### Which of the crystals that contain silver has the wanted mean nearest-neighbour distance

Among 13 crystals that contain silver, one with a mean nearest-neighbour distance of 1.95 Å, within 0.04 Å, is sought. Calculations with PET-OMAD-S in UPET are run one candidate at a time. The mean atomic mass is known for all candidates. It is listed below.

| candidate | mean atomic mass (u) |
|---|---|
| Zr2Ag (Cmcm) | 97 |
| YCdAg2 (Heusler) | 104 |
| AgMo (Pmma) | 102 |
| Mg4AgAu3 (Im-3m) | 100 |
| Y2AgGe2 (P4/mbm) | 86 |
| AlAgO2 (P6_3/mmc) | 42 |
| Ag2AuBi2 (Cmce) | 166 |
| NbAg3Te3S (R3m) | 104 |
| Ga2CuAgSe4 (Aem2) | 78 |
| TaAgO3 (cubic perovskite) | 67 |
| V2AgBiO7 (C2) | 48 |
| GaAgO2 (I-42d) | 52 |
| ScAgSn (P-62m) | 91 |

For crystals that contain silver, earlier results link the mean atomic mass and the mean nearest-neighbour distance. A higher mean atomic mass mostly means a larger mean nearest-neighbour distance. The choice of candidates follows this rule.

First, ScAgSn is calculated. The result is 2.81 Å.

Since the value is too high, we move to a lower mean atomic mass. The candidate is AlAgO2 (42 u), which gives 1.96 Å.

The result is close enough to the target of 1.95 Å. This crystal is the answer, found after two runs.